For Si2Ge3Sn (C222), the biaxial strain in the (001) plane is varied until the volume per atom comes to 23.82 Å³ within 0.05 Å³, with each run calculated by PBEsol in GPAW. At present, the calculations can be carried out at -2, -1, 0, +1 and +2 % only.

At -2 %, the first result is 22.98 Å³.

At present the value is too low. Physics tells us that stretching a crystal usually gives it more volume, so 0 % comes next. Its result is 23.54 Å³.

Using a straight line through the two latest results gives about +1.0 %, and the run at +1 %, the nearest setting, gives 23.81 Å³.

Being within the tolerance, this result concludes the search.